Search over biaxial strain in the (11-20) plane for a target density in KLaBrN (R3m)

Objective: a density of 4.48 g/cm³ ± 0.01 g/cm³ for KLaBrN (R3m), reached by adjusting the biaxial strain in the (11-20) plane. Method: PBEsol, run in VASP. Only -0.8, 0, +0.8 and +1.6 % are available as settings for the runs.

Starting at -0.8 %, the result is 4.62 g/cm³. The result so far is too high, and stretching a crystal usually lowers its density. On that basis the search continues with +0.8 %, which returns 4.53 g/cm³. A straight line through the last two runs reaches the target at about +1.69 %. The nearest available setting, +1.6 %, gives 4.48 g/cm³. This is within tolerance of the target, and the search ends.